For MgSiO3 (C2/m), I want to know at which thickness of a film with (100) faces the band gap equals 2.85 eV to within 0.02 eV. I run Quantum ESPRESSO with PBE at a series of settings to find out. My runs are restricted to 5.2, 10.4, 15.6 and 20.8 Å.

At 15.6 Å I get 3.19 eV.

The result lies above the target. To find out which way to go, I added a run at 20.8 Å, with a result of 3.21 eV.

The last step went the wrong way, so I went to 5.2 Å on the other side. It gives 2.84 eV.

This is within the tolerance, so I stopped the search after three runs.